# Tuning the shortest interatomic distance of MoSi2 (I4/mmm) by isotropic strain

This section determines the isotropic strain for which the shortest interatomic distance of MoSi2 (I4/mmm) is 2.498 Å within 0.010 Å. All runs use PBE in the unnamed code. Runs are available at -5.83, -4.7, -3.12, -0.81, 0, +1.01 and +5.23 % and at no intermediate or further settings.

The run at 0 % is the first and gives 2.596 Å. So far the result is too high. From physics, stretching the lattice lengthens the bonds. Accordingly, -0.81 % was run next, and it gave 2.582 Å. A linear estimate from the last two results gives about -5.67 %. The closest setting that can be used is -5.83 %, and it gives 2.469 Å. Drawing a straight line through the last two points puts the target near -4.54 %. The run at -4.7 %, the nearest available setting, gives 2.501 Å. This is within the tolerance, so the search ends after four runs.